Here the task is to find the share of Ge replaced by Sn that brings the volume per atom of GeS2 (P4_2/nmc) to 23.711 Å³, with a tolerance of 0.200 Å³. The runs are done with PET-OMat-S+D3(BJ) in UPET 0.3.1. Runs are possible at 0, 25, 50, 75 and 100 %, and at no other settings.

At 0 % I obtain 21.559 Å³.

My first run used a setting at one end of the range, and the value came out too low. That leaves settings on one side only, so I try 25 % next, which gives 22.622 Å³.

The linear estimate from the last two runs is about 51 %. The nearest setting I can use is 50 %, and there I obtain 23.602 Å³.

The result lies within the tolerance of the target, so I am done after three runs.